Searching crystals of four elements for a wanted linear thermal expansion coefficient at 300 K

I looked for a linear thermal expansion coefficient at 300 K of 7.6 ×10⁻⁶/K, within 0.6 ×10⁻⁶/K, among 12 crystals of four elements. Each candidate was calculated in turn, using PET-OMAD-S in UPET. Earlier calculations give the bulk modulus for each candidate:

| candidate | structure | bulk modulus (GPa) |
|---|---|---|
| Nb3VFe4Sb4 | P-43m | 176.7 |
| BaW2PbO8 | I-4 | 65.0 |
| K2Li2SeS | Imma | 26.2 |
| YScPt2Sb2 | P-4m2 | 111.2 |
| CdPb2SeS2 | P-3m1 | 59.3 |
| ScGaInN3 | P3m1 | 194.0 |
| Li4MgZn3As4 | P-43m | 53.9 |
| Y3ScNi4Bi4 | P-43m | 86.0 |
| Mg2TiSnO6 | R3 | 154.3 |
| Sr2CaBiN | P4/mmm | 47.1 |
| ZnGaInSe4 | I-4 | 37.3 |
| ZrTiNi2Sn2 | P-4m2 | 120.7 |

Earlier results help here. For crystals of four elements, those with a higher bulk modulus mostly show a smaller linear thermal expansion coefficient at 300 K. So the bulk modulus guides the search. I started with Sr2CaBiN, which gave 18.6 ×10⁻⁶/K. Too high. Next was Mg2TiSnO6, with a higher bulk modulus of 154.3 GPa. The result was 7.8 ×10⁻⁶/K. That matches 7.6 ×10⁻⁶/K within the tolerance. This is the one. It took two runs.